Calculations with Tersoff, performed in LAMMPS, are used to locate the strain along [0001] under uniaxial stress at which GaN (wurtzite) has a mean nearest-neighbour distance of 1.9112 Å, within 0.0020 Å. Within this study, a crystal can be computed at -3.6, -2.4, -1.2 and 0 % only.

A first calculation at -1.2 % yields 1.9384 Å. It is well established that stretching a crystal usually moves its atoms apart. As the current result was too high, the setting -2.4 % was the sensible next choice, and it returned 1.9295 Å.

The last step went the right way but not far enough, so the next run is at -3.6 %, further on. It gives 1.9108 Å. The value is acceptably close to 1.9112 Å, and no further runs are required. If the value is interpolated between runs, 1.9112 Å itself corresponds to roughly -3.57 %.